A shear modulus of 57.94 GPa is wanted, within 4.00 GPa. The candidates are 16 crystals of three elements. Each is calculated in turn, with optB88-vdW in SIESTA 5.4.2.

Earlier calculations give the following values of volume per atom for the candidates.

```
candidate         structure  volume per atom (Å³)
GaBiO3     cubic perovskite                  12.0
La2PN                P4/mmm                  23.6
Zn3CdO4               Pm-3m                  11.0
CaTaO3     cubic perovskite                  12.9
LiMgBi               P4/nmm                  23.8
Sr3SnO                Pm-3m                  27.2
GaInAs2               P-4m2                  26.9
TaBiBr8                P2/m                  31.8
NbSiC2               P6_3mc                  12.6
KHgCl3     cubic perovskite                  30.2
In4Sb3P               P-43m                  34.0
KPbCl3     cubic perovskite                  36.5
Si2CO6                   C2                  10.2
Y4PN3                 Pm-3m                  16.9
Mg3ZnO4               Pm-3m                   9.8
Li2AgI3              Cmc2_1                  34.3
```

Among crystals of three elements, a larger volume per atom has mostly been found together with a lower shear modulus. The choice of candidates is guided by this.

For LiMgBi, taken first, a shear modulus of 21.26 GPa is found. Too low a value is found. Next comes CaTaO3, whose volume per atom is smaller, at 12.9 Å³. The result is 68.70 GPa. From a straight line through the last two results, about 15.4 Å³ is expected for the volume per atom. Y4PN3 is nearest among those left, with 16.9 Å³. It gives 98.66 GPa. The result for Y4PN3 moved away from the target. This goes against the rule of thumb. So the volume per atom is not all that counts. The search is continued. Since the result is too high, the next candidate has a larger volume per atom: La2PN, at 23.6 Å³, giving 54.64 GPa. The crystal sought has therefore been found.